The task is to find the shear strain between [100] and [001] at which GaIn3As2P2 (P-4m2) has a mean nearest-neighbour distance of 2.5542 Å, to within 0.0007 Å. Calculations with PBE, performed in ABINIT, provide the answer. Each run must use one of the following settings: 0, +1.5, +3 and +4.5 %.

At 0 %, the calculation yields 2.5589 Å. An initial value above the target, obtained at the limit of the range, left settings on only one side to try. Next was +1.5 %: 2.5543 Å. This agrees with the target of 2.5542 Å within the tolerance, which concludes the search after two runs.